Volume per atom among crystals of four elements

Goal: among 13 crystals of four elements, find one with a volume per atom of 22.7 Å³, within 0.9 Å³. Volume per atom is calculated one candidate at a time with PET-OMat-S+D3(BJ) in UPET 0.3.1. Mean atomic mass, already available, per candidate:

| candidate | mean atomic mass (u) |
|---|---|
| HfSn2Se2S4 (P3m1) | 78.0 |
| AlGaSbAs (R3m) | 73.3 |
| Cs4CdAsP (R3m) | 107.1 |
| K2VAgSe4 (Fddd) | 69.1 |
| TiZnWO6 (Cm) | 43.7 |
| Ca2TiGeN4 (I-4) | 32.1 |
| BiSb3Te3Se3 (Pm) | 119.4 |
| GaBPN (P-6m2) | 31.4 |
| Cs2SrZnBr6 (I4/m) | 89.8 |
| AlInAsP (Pmm2) | 61.9 |
| Cd2GeSnP4 (Fmm2) | 67.5 |
| Ge2Sn2SeS7 (P3m1) | 57.2 |
| YAlGa2N4 (I-4) | 38.9 |

Earlier results on crystals of four elements show a trend: where mean atomic mass is higher, volume per atom is mostly larger. Candidates are chosen with this in mind.

Starting point TiZnWO6, result 12.0 Å³. This lies below the target. A crystal with a higher mean atomic mass is tried next: HfSn2Se2S4, at 78.0 u. The result is 23.2 Å³. That matches the target of 22.7 Å³, so this crystal is the answer. Search closed after two runs.